We calculate the elastic constant C33 of 16 crystals that contain bismuth one by one with PET-OMAD-S+D3(BJ) in UPET 0.3.1 until one reaches 212 GPa within 6 GPa. Previous calculations already determine the mean nearest-neighbour distance for every candidate, which the table summarises.

| candidate | mean nearest-neighbour distance (Å) |
|---|---|
| BiPS4 (I-4) | 2.1842 |
| Li2BiAsO6 (R3) | 1.9240 |
| BiSb3Te2Se4 (R3m) | 2.8963 |
| BiSbSe3 (R3m) | 2.8324 |
| In5BiSb4 (R3m) | 2.7957 |
| In4GeBi2Te (I-42m) | 2.7013 |
| Li2NbBiO6 (R3) | 1.9992 |
| BiSbTe2S (R3m) | 2.9245 |
| Bi2TeSeS (R3m) | 2.8594 |
| BiSb3S6 (R3m) | 2.6917 |
| GaBiSeO6 (P312) | 1.8888 |
| Li2VBiO6 (R3) | 1.9027 |
| GaBiSO6 (P312) | 1.7868 |
| BiSbTeSe2 (R3m) | 2.8729 |
| Li2BiPO6 (R3) | 1.8210 |
| GaBiTeO6 (P312) | 2.0235 |

For crystals that contain bismuth, earlier results link a larger mean nearest-neighbour distance to a mostly lower elastic constant C33, and the search relies on this link.

1. We calculate Li2BiPO6 first and obtain 105 GPa.
2. The value falls short of the target, so we move to GaBiSO6, whose mean nearest-neighbour distance of 1.7868 Å is smaller. It gives 211 GPa.

This crystal is the one the search looks for, so it ends here.